## Adjusting the biaxial strain in the (0001) plane to set the volume per atom of Fe3GeS4O (P-6m2)

To determine at which biaxial strain in the (0001) plane the volume per atom of Fe3GeS4O (P-6m2) comes to 18.10 Å³ (within 0.05 Å³), we performed a series of MACE-MPA-0 calculations with MACE 0.3.16. Runs can be carried out only at -1.2, 0, +1.2 and +2.4 %, with no intermediate settings.

A first calculation at 0 % gives a value of 17.78 Å³. So far the value is too low. It is known that stretching a crystal usually gives it more volume, and the search therefore continues with +1.2 %, for which we obtain 18.10 Å³. With this result inside the tolerance, the search stops, having taken two runs in total.